**How the share of B replaced by Al controls the maximum zone-centre vibration frequency of B3BiO6 (C2)**

The question is this. At which share of B replaced by Al does the maximum zone-centre vibration frequency of B3BiO6 (C2) reach 939.64 cm⁻¹, within 20.00 cm⁻¹? Calculations with PBEsol in VASP will answer it. The choice of setting is limited. A run can be made at 0, 33.3, 66.7 and 100 % only.

The search starts at 33.3 %, which gives 1436.12 cm⁻¹. The value is above the target. The direction to move is not yet known, so we try 66.7 %. The result is 947.61 cm⁻¹. This lies within the tolerance of the target, so the search ends.